The aim is to find the biaxial strain in the (0001) plane at which the volume per atom of MgTi2ZnO6 (R3) reaches 10.604 Å³, to within 0.010 Å³. This is determined from calculations with rigid-ion Morse in LAMMPS. The settings open to calculation are limited to -0.5, 0, +0.5 and +1 %.

At 0 %, the first calculation gives 10.462 Å³. At this stage the result is too low. It is known that stretching a crystal usually gives it more volume, so the search moved to +1 %, which gave 10.611 Å³.

The result is within the tolerance, and no further runs are needed. An interpolation between the runs puts the point of exactly 10.604 Å³ at roughly +0.953 %.